Search for the thickness of a film with (10-10) faces that gives ZnS (P6_3mc) the wanted electron affinity

Here the question is at what thickness of a film with (10-10) faces the electron affinity of ZnS (P6_3mc) comes to 4.15 eV within 0.01 eV, and it is answered by PBEsol+D3 calculations run in GPAW. Structural relaxation had been carried out separately with PBE, prior to the calculations reported here. Runs are restricted to 6.7, 10, 13.3 and 16.7 Å.

The first run, at 6.7 Å, gives 3.96 eV. At the outermost setting the value already fell short of the target, which leaves settings on one side only. Of these, 13.3 Å is run next, with a result of 4.15 eV. The result meets the target of 4.15 eV within the tolerance, which ends the search.